The task is to find the biaxial strain in the (010) plane at which the density of SiGe11 (Cm) reaches 5.017 g/cm³, within 0.008 g/cm³, using PBEsol calculations in GPAW. Runs are possible at -1, -0.5, 0, +0.5 and +1 % only, so the answer has to be one of these settings.

A first run is made at 0 % and gives 5.040 g/cm³. With the value too high, the choice of the next setting follows from the fact that stretching a crystal usually lowers its density. It is +1 %, with a result of 4.962 g/cm³. The last two runs, joined by a straight line, point to about +0.29 %. The run is made at +0.5 %, the nearest available setting, with a result of 5.002 g/cm³. Since the target of 5.017 g/cm³ falls between the results for 0 % and +0.5 %, and no setting lies between these two, no run can meet the tolerance. Setting +0.5 % gives the closest value, 5.002 g/cm³. Interpolating linearly, the target would be reached at about +0.30 %.